### Determination of the pressure yielding a specified mean nearest-neighbour distance for ZnSe (rock salt)

The question is at which pressure the mean nearest-neighbour distance of ZnSe (rock salt) comes to 2.6480 Å, within 0.0040 Å. It was answered by calculations with MS-PBEl using VASP 6.6.1. Calculations can be performed only at the following settings: 0, 2, 4 and 8 GPa.

The search was begun at 0 GPa, where 2.6714 Å was obtained. Because pressure usually brings the atoms closer together, a value that is too high indicates on which side the next setting should lie. Accordingly, 2 GPa was tried, with a result of 2.6465 Å.

The value agrees with the target of 2.6480 Å within the tolerance, and the search was therefore stopped after two runs. By interpolation between the runs, a value of exactly 2.6480 Å would be reached at about 1.88 GPa.